Ba2TaGaO6 (P4/mmm): adjusting biaxial strain in the (100) plane to reach a target maximum zone-centre phonon frequency without LO shift

We look for the biaxial strain in the (100) plane that brings the maximum zone-centre phonon frequency without LO shift of Ba2TaGaO6 (P4/mmm) to 694 cm⁻¹, within 2 cm⁻¹, calculating each setting with MACE-MPA-0 in MACE. Only the settings -1.2, 0, +1.2 and +2.4 % are available, so the search is limited to these values.

The first run, at 0 %, gives 675 cm⁻¹.

Too low so far. To learn which way to move, we add a run at -1.2 %, which gives 693 cm⁻¹. The value lies within the tolerance of the target, so no further runs are needed.